## Selecting among crystals of space group P4mm by maximum zone-centre phonon frequency without LO shift

The question is which of 10 crystals of space group P4mm has a maximum zone-centre phonon frequency without LO shift of 399.08 cm⁻¹, within 5.00 cm⁻¹. The maximum zone-centre phonon frequency without LO shift is calculated with PET-OMat-S in UPET, for one candidate at a time.

The following table gives the mean atomic mass of every candidate. This property is known in advance.

| candidate | mean atomic mass (u) |
|---|---|
| Co3PtSi4 | 61 |
| In4Au3Sn | 146 |
| CuRhMo2 | 90 |
| MnCoNi3Pd3 | 76 |
| InTlBrCl | 109 |
| FeNiPtMo | 101 |
| Fe2CoNi2Pt5 | 126 |
| Fe2Co3Ag3 | 77 |
| Mn3Ru3Sn2 | 88 |
| Mn3Cu3Sn2 | 74 |

The choice is guided by earlier results. For crystals of space group P4mm, those with a higher mean atomic mass mostly show a lower maximum zone-centre phonon frequency without LO shift.

First, FeNiPtMo is calculated. The result is 243.54 cm⁻¹. This is too low. So the next candidate should have a lower mean atomic mass. It is Co3PtSi4, with a mean atomic mass of 61 u. It gives 395.61 cm⁻¹. So this crystal meets the target of 399.08 cm⁻¹. The search stops.